Search over 14 crystals of space group I-4m2 for an effective hole mass of 2.07 mₑ, within 0.10 mₑ. One PBE calculation per candidate, run in GPAW 26.7.0. From earlier calculations, the band gap of each candidate is known:

| candidate | band gap (eV) |
|---|---|
| Al2GaP3 | 1.669 |
| LaTi2TaO8 | 2.535 |
| ZrSi2GeO8 | 1.214 |
| Al2GaSb3 | 0.623 |
| Y2ScInN4 | 0.861 |
| Hf2SiGeO8 | 4.730 |
| TaAlSi2O8 | 3.786 |
| ZnCd2Te2Se | 0.554 |
| YSc2InN4 | 0.816 |
| AlB2AsP2 | 0.649 |
| AlIn2N3 | 0.428 |
| LuScP2O8 | 4.294 |
| Al3BiSb2 | 0.681 |
| Al2GaAs3 | 1.099 |

The choice of candidates follows a trend seen earlier for crystals of space group I-4m2. Those with a larger band gap mostly have a larger effective hole mass.

Run 1, Al2GaAs3: 0.17 mₑ. Below target. Next is TaAlSi2O8, with a larger band gap of 3.786 eV: 2.00 mₑ. This crystal is the one that was looked for, and the search ends.